Band gap of MoTeS (R3m) as a function of biaxial strain in the (0001) plane

The band gap of MoTeS (R3m) was to be brought to 0.235 eV, within 0.006 eV, by choice of the biaxial strain in the (0001) plane. The runs used LDA (VWN) in FLEUR. The crystal structures had been relaxed with PBE+D3(BJ) beforehand. Runs were possible only at the following settings: -1.2, 0, +1.2 and +2.4 %.

The first run, at 0 %, gave 0.318 eV. The result exceeded the target, but a single run gave no direction. A second run at +2.4 % gave 0.234 eV. The value lay within the tolerance, which ended the search.